The aim is to find the pressure at which the band gap of GeO2 (P3_221) reaches 3.451 eV, within 0.003 eV. Calculations with AM05 in Quantum ESPRESSO are used. Runs can be made at 0, 1.5, 3 and 4.5 GPa and at no other settings.

The first run, at 0 GPa, gives 3.362 eV.

With the value of the first run too low at the extreme setting, the search can proceed in one direction only. It continues with 3 GPa, giving 3.444 eV.

Continuing in the same direction, a run at 4.5 GPa gives 3.451 eV.

This is within tolerance of the target, 3.451 eV, and the search ends after three runs.